The question here is at which biaxial strain in its plane the film height of VSbN2Cl2 (single layer) reaches 6.65 Å, within 0.02 Å. We answer it with CHGNet 0.3.0 calculations in the chgnet package. Keep in mind that calculations can be run only at -1.6, -0.8, 0, +0.8 and +1.6 %, so the answer has to be one of these settings.

At 0 %, the first calculation gives 6.46 Å.

The result lies below the target, but a single run says nothing about the direction. A second run at +1.6 % gives 6.32 Å.

Following a straight line through the last two runs leads to roughly -2.17 %. The closest available setting, -1.6 %, yields 6.65 Å.

That is close enough to the target of 6.65 Å, and the search stops after three runs.